## Finding the strain along [100] under uniaxial stress that gives ScGaN2 (P4/mmm) a chosen mean nearest-neighbour distance

Using LDA in CP2K 2026.2, we look for the strain along [100] under uniaxial stress that brings the mean nearest-neighbour distance of ScGaN2 (P4/mmm) to 2.1560 Å, within 0.0010 Å. Runs are available at -2.4, -1.6, -0.8 and 0 % and at no other setting, so the answer must be one of these.

At 0 %, our first run yields 2.1642 Å. The value so far is too high. Since stretching a crystal usually moves its atoms apart, we move to -1.6 %, which gives 2.1483 Å. The last two runs, joined by a straight line, put the target at about -0.83 %. We take -0.8 % as the nearest setting and find 2.1562 Å. This result meets the target within the tolerance, and the search ends.